The aim here is to find the pressure at which the density of La2Al6AuPt (Cm) reaches 6.78 g/cm³, to within 0.01 g/cm³. This was done with calculations using PBE in VASP. For this part of the report, the only settings that could be modelled were 0, 1, 2 and 4 GPa.

Starting at 0 GPa gives a value of 6.63 g/cm³. It is known that pressure raises the density. As the result up to this point was too low, this pointed towards 1 GPa, which gave 6.70 g/cm³.

A linear estimate based on the last two runs gives about 2.1 GPa. The nearest available setting is 2 GPa, and there the result is 6.78 g/cm³. This lies close enough to the target of 6.78 g/cm³, and the search was therefore stopped after three runs.